This section determines the share of Si replaced by Ge that brings the lattice parameter b of W2MoSi6 (C222) to 7.979 Å, to within 0.020 Å, using PET-MAD-S 1.6 as implemented in UPET 0.3.1. Calculations are available only at the settings 0, 16.7, 50, 83.3 and 100 %.

The first run, at 100 %, gives 8.288 Å. First run: extreme setting, value too high. Only the settings on one side remain, so 83.3 % comes next. Result: 8.242 Å. A further step in the same direction is needed, as the target was not yet reached. At 50 %, the result is 8.100 Å. A straight line fitted to the previous two runs crosses the target at about 22 %. The next calculation uses the closest available setting, 16.7 %, and yields 7.984 Å. This is close enough to the target of 7.979 Å, and the search stops.